Screening point defects in crystals that contain tungsten by change in volume per atom

One at a time, candidates from 12 point defects in crystals that contain tungsten are calculated with PBE+D3(BJ) in GPAW 26.7.0 until one shows a change in volume per atom of 1.64 %, within 0.20 %. Previous calculations provide the distance to the site's neighbours for all candidates.

<table>
<tr><th>candidate</th><th>crystal structure</th><th>defect</th><th>mean distance to neighbours (Å)</th></tr>
<tr><td>TaW3S8</td><td>P-6m2</td><td>4.17% Sb</td><td>2.791</td></tr>
<tr><td>WSe2</td><td>P6_3/mmc</td><td>Te-doped, cell of 24 atoms</td><td>2.700</td></tr>
<tr><td>W2TeSe3</td><td>P3m1</td><td>Bi-doped, cell of 24 atoms</td><td>2.769</td></tr>
<tr><td>WMo3Se8</td><td>P-6m2</td><td>Ta-doped, cell of 36 atoms</td><td>2.562</td></tr>
<tr><td>W4TeS7</td><td>P3m1</td><td>Cl-doped, cell of 36 atoms</td><td>2.536</td></tr>
<tr><td>W4Te3Se5</td><td>P3m1</td><td>Bi-doped, cell of 36 atoms</td><td>2.855</td></tr>
<tr><td>W4Se5S3</td><td>P3m1</td><td>20% Cl</td><td>2.584</td></tr>
<tr><td>W2Mo2SeS7</td><td>P3m1</td><td>P-doped, cell of 48 atoms</td><td>2.419</td></tr>
<tr><td>W3MoSe3S5</td><td>Cm</td><td>20% P</td><td>2.430</td></tr>
<tr><td>WMoTe2S2</td><td>Pm</td><td>25% Sb</td><td>2.729</td></tr>
<tr><td>W2Mo2Se3S5</td><td>Cm</td><td>In-doped, cell of 24 atoms</td><td>2.571</td></tr>
<tr><td>W3MoSe6S2</td><td>P3m1</td><td>I-doped, cell of 36 atoms</td><td>2.782</td></tr>
</table>

Among point defects in crystals that contain tungsten, a larger distance to the site's neighbours has mostly gone together with a larger change in volume per atom in earlier results, and the choice of candidates follows this trend. The first candidate is W3MoSe3S5 with 20% P, whose change in volume per atom comes out as -1.14 %. This is too low, so a crystal with a larger distance to the site's neighbours comes next: Te-doped WSe2, with a distance to the site's neighbours of 2.700 Å. It gives 1.52 %. The value matches 1.64 % within the tolerance, so this is the crystal sought.